The task: find, among 14 crystals that contain oxygen, one with a volume per atom of 14.88 Å³, to within 0.20 Å³. Each candidate is calculated separately with optB86b-vdW+U in VASP 6.6.1. Each candidate has a known mean atomic mass, as follows:

```
candidate  structure  mean atomic mass (u)
InCuO2      P6_3/mmc                 52.59
GaCuO2      P6_3/mmc                 41.32
Cu6SiO8        F-43m                 35.82
CdSnO2          P4mm                 65.78
CeO2        fluorite                 57.37
SiGe6O8        F-43m                 39.46
BaSn2PbO6       Pmm2                 67.79
SiSn6O8        F-43m                 57.89
GaCuO2          P4mm                 41.32
AlCuO2      P6_3/mmc                 30.63
CuScO2      P6_3/mmc                 35.12
GaInO2          P4mm                 54.14
GaAgO2        P4/mmm                 52.40
GaHgO2          P4mm                 75.58
```

In crystals that contain oxygen, mean atomic mass and volume per atom mostly rise together: a higher mean atomic mass goes with a larger volume per atom. Earlier results show this, and we use it here.

For GaAgO2, the first candidate, the volume per atom is 12.82 Å³.

Too low. We move to a higher mean atomic mass and pick BaSn2PbO6, whose mean atomic mass is 67.79 u. This gives 14.17 Å³.

This is too low. So the next crystal should have a higher mean atomic mass. We take GaHgO2, with mean atomic mass 75.58 u. It gives 14.76 Å³.

So this is the crystal we were looking for.